# Tuning the melting point of TiRu (CsCl type) by changing the pressure

The task: find the pressure at which TiRu (CsCl type) has a melting point of 2702.3 K, give or take 10.0 K. Calculations with PBEsol, run in VASP, will answer it. Melting was simulated with a machine-learned potential, and the result corrected to PBEsol. For this question, the allowed settings are 0, 2, 4 and 6 GPa. A run at any other setting is not possible.

As a first run, we take 0 GPa. This gives 2438.0 K. At this point the search has one direction open: the first run used an end setting and its value was too low. So 2 GPa is next, and it gives 2566.7 K.

A straight line through the last two runs reaches the target at about 4.1 GPa. The nearest available setting is 4 GPa, which gives 2644.8 K. From the last two runs, a linear estimate puts the target at roughly 5.5 GPa. We take 6 GPa, the nearest available setting, and obtain 2704.2 K. Since this lies within the tolerance, no further runs are needed.